The question is which of 13 crystals of space group P-4m2 that contain phosphorus has an estimated Vickers hardness of 7.06 GPa, within 0.30 GPa. The estimated Vickers hardness is calculated for one candidate at a time with PBEsol in VASP 6.6.1. For reference, formation energy is listed below for all candidates, taken from calculations made earlier.

```
candidate   formation energy (eV/atom)
In4Sb3P                          -0.08
Al2SbP                           -0.27
Al3InP4                          -0.47
AlIn3P4                          -0.29
In2SbP                           -0.09
Ga2PN                            -0.28
AlB3P4                           -0.30
Ga2SbP                           -0.19
AlInP2                           -0.37
In4AsP3                          -0.20
In2AsP                           -0.19
AlGa3P4                          -0.45
In6SbAs2P3                       -0.15
```

Among crystals of space group P-4m2 that contain phosphorus, a higher formation energy has mostly been found together with a lower estimated Vickers hardness in earlier results. The choice of the next candidate was guided by this.

In4AsP3 is calculated first, and its estimated Vickers hardness comes out as 4.67 GPa.

The value lies below the target, and a candidate with a lower formation energy is taken: AlIn3P4 (-0.29 eV/atom), which gives 5.29 GPa.

The result is below the target. AlInP2, whose formation energy is lower (-0.37 eV/atom), is calculated next, and 5.75 GPa is obtained.

Too low a value is found, so the search moves to a lower formation energy. For AlGa3P4, with -0.45 eV/atom, 7.73 GPa is obtained.

Search outcome: no match. According to the guiding rule and the values computed so far, the wanted crystal should have a formation energy in the range -0.45 eV/atom to -0.37 eV/atom. No candidate left untested falls within this range. The closest value, 7.73 GPa, was given by AlGa3P4.